Using r2SCAN in the unnamed plane-wave code, we calculate the effective electron mass of 10 crystals of space group P2/m one by one until a value of 0.652 mₑ, within 0.020 mₑ, is found.

Earlier calculations provide the minimum direct gap of every candidate. These values are collected in the following table.

| candidate | minimum direct gap (eV) |
|---|---|
| Sc5InN6 | 0.9 |
| Mg3Zn3N4 | 1.3 |
| Bi4S3O3 | 0.8 |
| Y4S3O3 | 1.2 |
| ZrSi3O8 | 1.8 |
| La4N3F3 | 1.5 |
| NaLaZrTiO6 | 2.8 |
| BaSrZrHfO6 | 4.1 |
| Si3GeO8 | 4.9 |
| Si3SnO8 | 3.9 |

Earlier results for crystals of space group P2/m show that those with a larger minimum direct gap mostly have a larger effective electron mass. We use this to guide the choice among the candidates.

The first candidate is Bi4S3O3. Its effective electron mass is 0.286 mₑ.

The result lies below the target, and we therefore turn to a crystal with a larger minimum direct gap: NaLaZrTiO6, whose minimum direct gap is 2.8 eV. It gives 0.766 mₑ.

We are above the target, so a crystal with a smaller minimum direct gap comes next. For La4N3F3, with 1.5 eV, the value is 0.660 mₑ.

This value lies within the tolerance of the target, so this crystal is the one we were looking for.